## Searching films that contain nitrogen for a target electron affinity

Which of 12 films that contain nitrogen has an electron affinity of 5.088 eV, within 0.100 eV? The electron affinity is calculated for one candidate at a time with optB86b-vdW in VASP. The crystal structures used here were relaxed beforehand with PBEsol. The following table gives the band gap of the candidates, as obtained in earlier calculations.

| candidate | crystal structure | film | band gap (eV) |
|---|---|---|---|
| GaAgBrN(11-20) | R3m | 10.0 Å | 0.7 |
| NaN3(100) | C2/m | 14.8 Å | 4.1 |
| GaInAsN(11-20) | P3m1 | 5.6 Å | 0.4 |
| AlGa2N3(11-20) | P3m1 | 9.5 Å | 1.9 |
| Ga2AsN(11-20) | P3m1 | 7.1 Å | 0.6 |
| Zn7Al7P5S7N2(11-20) | – | 13 Å, N at the surface | 1.7 |
| Ge2SiN4(010) | P2_1/m | 7.6 Å | 0.9 |
| Ga3InN4(010) | Cm | 8.2 Å | 1.1 |
| Al6AsP4N(100) | – | 8 Å, N at the surface | 1.3 |
| ScInN2(001) | I4_1/amd | 9.1 Å | 0.2 |
| BaCSNCl(010) | P2_1/m | 9.1 Å | 3.9 |
| GaN(110) | zinc blende | 6.4 Å | 1.6 |

In earlier results for films that contain nitrogen, the electron affinity mostly falls as the band gap rises, so that a larger band gap goes with a smaller electron affinity. The candidates are chosen accordingly.

The first crystal to be calculated is GaAgBrN(11-20), and the result is 5.645 eV. The last result exceeds the target, so Al6AsP4N(100) is calculated next, with a larger band gap of 1.3 eV. It gives 4.081 eV. From the last two points, a straight line predicts a band gap of roughly 0.9 eV. The nearest remaining crystal is Ge2SiN4(010), with 0.9 eV. It yields 5.156 eV. The search is complete after three runs, because this crystal matches the target within the tolerance.